Adjustment of share of Te replaced by S to obtain a given density in AlTe (rock salt)

Calculations with PBEsol in VASP are used to identify the share of Te replaced by S that brings the density of AlTe (rock salt) to 4.79 g/cm³, within 0.10 g/cm³. For this purpose, computations are limited to the values 0, 25, 50, 75 and 100 %.

The search begins at 50 %, where the result is 4.22 g/cm³. The result lies below the target. Since one run alone does not show which way to go, a further calculation follows at 75 %. It yields 3.61 g/cm³.

A straight line through the last two runs reaches the target at about 27 %. The nearest available setting is 25 %, which gives 4.78 g/cm³. The target is thereby reached within the tolerance, and the search closes after three runs.